Calculations with r2SCAN in VASP were run for ZrAl2PbO6 (I-42m) to find the pressure giving a minimum direct gap of 2.91 eV, within 0.01 eV. Only the settings 0, 5, 10, 15 and 20 GPa were accessible to the calculations.

A first run was made at 0 GPa. It gave 3.11 eV. The opening run sat at one end of the range of settings, and its result was too high. That left settings on one side only, and the run at 5 GPa that followed gave 3.04 eV.

Drawing a straight line through the last two results gave about 14.3 GPa for the target. The run at 15 GPa, the nearest possible setting, gave 2.91 eV. This was within the tolerance, and the search ended there.